Here the task is to find the biaxial strain in the (0001) plane that brings the density of AlNi2SbO6 (R3) to 5.71 g/cm³, with a tolerance of 0.01 g/cm³. The runs are done with PET-OMat-S in UPET. Keep in mind that the only settings I am able to compute are -1, 0, +1 and +2 %.

To start, I take 0 % and get 5.86 g/cm³. Since the value is too high and stretching a crystal usually lowers its density, I shift to +1 %. The result there is 5.78 g/cm³. From a straight line through the two latest points I estimate about +1.9 %. So I run at +2 %, the nearest setting available, and find 5.71 g/cm³. That meets the target 5.71 g/cm³ within the tolerance, and I stop.